The task is to find, among 10 crystals that contain aluminium, one with an effective hole mass of 0.72 mₑ, give or take 0.02 mₑ. Each candidate is calculated in turn with PBE in the unnamed code. Previous work has computed the band gap for each candidate. The table collects these values.

| candidate | band gap (eV) |
|---|---|
| Al3Ga3As4P2 (Cm) | 1.30 |
| AlGaAsP (R3m) | 1.07 |
| AlGa5N6 (R3) | 2.08 |
| YAlO3 (cubic perovskite) | 2.86 |
| ScAl3Ga2N6 (C2/m) | 2.79 |
| Sc3AlInN5 (R3m) | 0.93 |
| Al3Ga2BN6 (Cm) | 3.25 |
| Lu4NbAlO10 (Cc) | 3.54 |
| AlInAsP (R3m) | 1.04 |
| Al2GaAs3 (Cmc2_1) | 1.27 |

In earlier results for crystals that contain aluminium, those with a larger band gap mostly had a larger effective hole mass. This rule shapes which candidate comes next.

Starting with Al3Ga3As4P2, we get 0.19 mₑ. This is below the target. A candidate with a larger band gap should help, and AlGa5N6 has one, at 2.08 eV. Its result is 0.45 mₑ. The last two results define a straight line. It reaches the target at a band gap of roughly 2.89 eV. YAlO3, at 2.86 eV, is the nearest candidate left, and it gives 0.73 mₑ. This crystal is the one the search was looking for.